Search among crystals of three elements for a target bulk modulus

Sought: one of 10 crystals of three elements with a bulk modulus of 105 GPa, within 5 GPa. Candidates are calculated one at a time with r2SCAN in VASP.

The mean nearest-neighbour distance of each candidate, known from earlier calculations, is listed below.

| candidate | structure | mean nearest-neighbour distance (Å) |
|---|---|---|
| CsGeBr3 | cubic perovskite | 2.995 |
| Rh3Pb2Te2 | R-3m | 2.698 |
| CaCd3F8 | Pm-3m | 2.345 |
| Al2InBi3 | P3m1 | 2.788 |
| Y2GaN3 | I4/mmm | 2.175 |
| MgHgTe2 | P-4m2 | 2.809 |
| CdHg4S5 | Imm2 | 2.561 |
| GaAlN2 | P-4m2 | 1.906 |
| K5Sr2P3 | I4/mmm | 3.295 |
| BaPbO3 | Imma | 2.278 |

For crystals of three elements, earlier results link a larger mean nearest-neighbour distance to a lower bulk modulus in most cases. The choice follows this rule.

First candidate: Al2InBi3. Its bulk modulus comes out as 41 GPa. The result lies below the target, so CaCd3F8 is tried next, as its mean nearest-neighbour distance is smaller (2.345 Å). It gives 108 GPa. This is within the tolerance, and the search stops at this crystal after two runs.